Using the unnamed code with PBE+D3(BJ), we search for the pressure that brings the maximum zone-centre phonon frequency without LO shift of PtSnSe2S2 (Pm) to 307 cm⁻¹ within 2 cm⁻¹. No setting other than 0, 2, 4 and 8 GPa can be sampled.

Starting from 2 GPa, the calculation gives 315 cm⁻¹.

The value is too high. To learn which way to move, a second run at 0 GPa is made, giving 307 cm⁻¹. The result is close enough to the target of 307 cm⁻¹, so no further runs are needed.